Which of 10 crystals of space group R-3 has a band gap of 1.570 eV, within 0.200 eV? Candidates are calculated one after another with rSCAN in VASP. All structures were first relaxed with PBEsol.

The table lists the candidates with their known mean atomic masses.

```
candidate  mean atomic mass (u)
MgGeO3                       29
Ge                           73
AgBiO3                       73
Mg3SeO6                      25
SnPb6Te7                    161
AlRuBi2O6                    64
C                            12
SnPb6S7                     113
Si                           28
La2AlGaO6                    47
```

Among crystals of space group R-3, a higher mean atomic mass has mostly gone with a smaller band gap in earlier results, and the search uses this to choose. The search opens with Si, whose band gap comes out as 0.000 eV. Since the result falls short of the target, C follows, its mean atomic mass being lower at 12 u. The result is 3.603 eV. The last two points, taken on a straight line, suggest a mean atomic mass of about 21 u. The best remaining match is Mg3SeO6, with 25 u, and its result is 3.065 eV. For a target of 1.570 eV, the results and the search rule narrow the mean atomic mass to the range from 25 u to 28 u. No remaining candidate lies in that range. The nearest value found belongs to Mg3SeO6: 3.065 eV.